### Searching crystals of three elements for a chosen mean nearest-neighbour distance

We look for a crystal with a mean nearest-neighbour distance of 3.00 Å within 0.04 Å among 16 crystals of three elements. Each candidate gets its own PET-MAD-S 1.6 calculation in UPET 0.3.1. The candidates and their known mean atomic masses:

| candidate | structure | mean atomic mass (u) |
|---|---|---|
| Hf2NbN3 | P-3m1 | 81.98 |
| HfSnO4 | F-43m | 60.20 |
| Ga2TeSe | P4/mmm | 86.50 |
| GaIn5N6 | Amm2 | 60.66 |
| TaNbPd2 | Pccm | 121.67 |
| AgRu2W | Heusler | 123.46 |
| HfSnSe4 | Cmmm | 102.18 |
| GaBP2 | P3m1 | 35.62 |
| CaInAs | P6_3/mmc | 76.61 |
| Ga2SbCl | R-3m | 74.16 |
| TiAl2Ni | Pmc2_1 | 40.13 |
| LaCu2Sn2 | P4/nmm | 100.68 |
| MgHgTe2 | Fd-3m | 120.02 |
| WSiC2 | R3m | 58.99 |
| Ta2NbSi6 | C2/m | 69.26 |
| ScBN2 | R3m | 20.95 |

Earlier results on crystals of three elements guide the search. In that group, crystals whose mean atomic mass is higher mostly have a larger mean nearest-neighbour distance.

The search begins with LaCu2Sn2 and obtains 2.74 Å. The result falls short of the target. Next comes MgHgTe2, whose mean atomic mass is higher at 120.02 u, and it yields 3.01 Å. With this the target 3.00 Å is reached, and this crystal is our answer. The search uses two runs.